The question considered is which strain along [11-20] under uniaxial stress brings the band gap of ZrSiC2 (P3m1) to 1.18 eV, with a tolerance of 0.01 eV. It is answered by r2SCAN calculations in GPAW. Calculations are available only at the following settings: -1.2, 0, +1.2 and +2.4 %.

A first calculation at 0 % gives 1.16 eV. This is below the target. Since one run does not show which direction to take, a second run is made at −1.2 %, giving 1.09 eV. The change went in the wrong direction. The search therefore turns to +1.2 %, which gives 1.18 eV. The search therefore ends, having required three runs in total.

A complete list of the runs described above follows, arranged in the order of execution.

```
strain (%),band gap (eV)
0,1.16
-1.2,1.09
1.2,1.18
```